### Strain along [010] under uniaxial stress as a control on the minimum direct gap of Zr2Sn3Se10 (C2/m)

We search for the strain along [010] under uniaxial stress that brings the minimum direct gap of Zr2Sn3Se10 (C2/m) to 0.755 eV within 0.010 eV, using rSCAN in VASP. A relaxation with r2SCAN+D3(BJ) precedes these calculations and fixes the structures. Runs are available at -1.6, -0.8, 0, +0.8 and +1.6 % and at no other setting.

We start at -1.6 % and obtain 0.906 eV. With the first run at an end setting already too high, the search continues in the one direction left open. It tries 0 % and obtains 0.810 eV. From the last two runs, a linear estimate puts the target at about +0.92 %. The run at +0.8 %, the nearest available setting, returns 0.749 eV. The result lies within the tolerance, which ends the search after three runs.